The aim is to find the strain along [100] under uniaxial stress at which the density of SrHfO3 (I4/mcm) reaches 7.46 g/cm³, within 0.01 g/cm³. Calculations with PBE in CP2K 2026.2 are used to answer this. The choice is limited to 0, +0.75, +1.5 and +2.25 %, because runs were possible only at these settings.

We start at 0 %, which gives 7.52 g/cm³. Up to this point the value was too high. It is known that stretching a crystal usually lowers its density, so the search moved to +0.75 % and obtained 7.49 g/cm³.

A straight line through the last two runs reaches the target at about +1.50 %. The nearest available setting is +1.5 %, which gives 7.46 g/cm³. The difference from the target is within the tolerance, and the search was complete after three runs.